**Finding a given shear modulus among crystals of space group Imma**

The shear modulus of 12 crystals of space group Imma is calculated one by one with SevenNet-0 (SevenNet 0.13.0) until one reaches 41 GPa within 3 GPa. From earlier calculations, formation energy is already available for each candidate:

```
candidate  formation energy (eV/atom)
ZrVMn                          -0.152
AlGaO3                         -2.348
WMoSi4                         -0.494
ScAlO3                         -3.234
HfNiMo                         -0.335
MnCoNiPt                       -0.136
LaAlO3                         -3.344
ZnCdSnO4                       -1.412
Zr2CO                          -1.714
YAlO3                          -3.324
Sn2BiSbO7                      -1.467
MgAl2O4                        -2.969
```

Among crystals of space group Imma, those with a higher formation energy have mostly had a lower shear modulus in earlier results, so the search uses formation energy as a guide. First candidate: YAlO3. Shear modulus: 87 GPa. Above target, so higher formation energy next: ZnCdSnO4, formation energy -1.412 eV/atom, gives 44 GPa. Accepted as the crystal looked for. Total: two runs.